Which of 13 crystals that contain zinc has a band gap within 0.200 eV of 1.195 eV? Candidates are calculated one by one with PBE in VASP.

The following values of the mean nearest-neighbour distance come from earlier calculations on the candidates.

```
candidate,structure,mean nearest-neighbour distance (Å)
Mg3Zn5O8,C2,1.968
Na2MnZnBi2,P-4m2,3.013
Zn4PbS5,I-4m2,2.417
Na2ZnHgAs2,P-4m2,2.853
MgZnO2,P-6m2,2.027
Zn3Pb5SeS7,P3m1,2.592
ZnCdW2O8,P2,1.906
ZnHgF4,I4_1/amd,2.279
K2MgZnF6,Fm-3m,2.197
Na2ZnSi2O6,Fdd2,1.780
ZnCdSe2,R-3m,2.743
ScZn5,P6/mmm,2.644
Zn2Cu3,Immm,2.601
```

The candidates are crystals that contain zinc. For such crystals that contain zinc, earlier results link a larger mean nearest-neighbour distance with a smaller band gap in most cases. The choice relies on this link. The first candidate is ZnCdW2O8, with a band gap of 2.923 eV. To bring the value down, K2MgZnF6 is calculated next, with a larger mean nearest-neighbour distance of 2.197 Å. It yields 5.484 eV. The result for K2MgZnF6 moved away from the target, against the rule of thumb, so mean nearest-neighbour distance alone does not decide the outcome. The search continues. To bring the value down, Na2MnZnBi2 is calculated next, with a larger mean nearest-neighbour distance of 3.013 Å. It yields 0.000 eV. On a linear estimate, the target corresponds to a mean nearest-neighbour distance of about 2.835 Å. Among the candidates not yet tried, Na2ZnHgAs2 is closest with 2.853 Å. Its result is 0.000 eV. The value falls short of the target, so the search moves to a smaller mean nearest-neighbour distance. Zn3Pb5SeS7, at 2.592 Å, gives 0.765 eV. Joining the two most recent results by a straight line indicates a mean nearest-neighbour distance of about 2.445 Å. Among those left, Zn4PbS5 (2.417 Å) lies nearest and gives 1.294 eV. The value falls inside the tolerance. This is the crystal the search was for.